# Finding the share of S replaced by Se that gives ZrHf2TeS5 (single layer) a target lattice parameter b

We search for the share of S replaced by Se at which the lattice parameter b of ZrHf2TeS5 (single layer) reaches 19.82 Å within 0.02 Å, computing each run with PET-MAD-S 1.6 in UPET. Runs are possible only at 0, 40, 60, 80 and 100 %, and the search therefore stays within this set.

We start at 80 % and obtain 19.77 Å. This is too low, and one run does not show which way to go, so we make a second run at 60 %. It gives 19.63 Å. Wrong direction. The next run goes to 100 %, on the opposite side, and returns 19.85 Å. Between the adjacent settings 80 % and 100 % the result passes the target of 19.82 Å, but neither value is close enough. The best available is 100 %, which gives 19.85 Å. A linear estimate puts the target at about 92 %.